In this section I try to find which of 12 crystals of three elements has a band gap of 5.5 eV to within 0.2 eV, calculating the band gap of one candidate after another with HSEsol in VASP. Before these calculations, the structures of the crystals had been relaxed with a different method, PBEsol. Each candidate is listed below together with its mean atomic mass, which was known in advance.

| candidate | structure | mean atomic mass (u) |
|---|---|---|
| Ga3SbN2 | P6_3mc | 59.82 |
| RbGeI3 | R3m | 107.76 |
| In4SbP3 | I-42m | 84.25 |
| LaYO3 | P3m1 | 55.16 |
| BiFeO3 | R3c | 62.56 |
| LaYO3 | P-3m1 | 55.16 |
| NbCoSn | half-Heusler | 90.18 |
| Zn3Te2Se | P3m1 | 88.39 |
| LaAgO2 | R-3m | 69.69 |
| HfVN2 | P4/mmm | 64.36 |
| NdBrO | P4/nmm | 80.05 |
| KZnF3 | cubic perovskite | 32.29 |

Previous results for crystals of three elements reveal a tendency for a higher mean atomic mass to accompany a smaller band gap, and the candidates were chosen with this in mind.

The first candidate is NbCoSn, whose band gap comes out as 1.5 eV. Since the result is too low, I chose a crystal with a lower mean atomic mass next, namely LaYO3 (P3m1) (55.16 u), and it gives 5.5 eV. As this falls within the allowed deviation from 5.5 eV, this crystal is the one that was sought, and the search stopped here.